### The density of Sr2MnO3 (C2/c) as a function of biaxial strain in the (001) plane

At which biaxial strain in the (001) plane does the density of Sr2MnO3 (C2/c) reach 4.62 g/cm³, within 0.01 g/cm³? This is answered by calculations with PET-OMat-S in UPET. The admissible settings are -2, -1, 0, +1 and +2 %, and no values between them are computed.

The first run, at 0 %, gives 4.67 g/cm³. Result so far: too high. Physical basis for the next step: stretching a crystal usually lowers its density. Next setting: +1 %, giving 4.62 g/cm³. Since this value is within the tolerance, no further run is needed. In total, the search took two runs.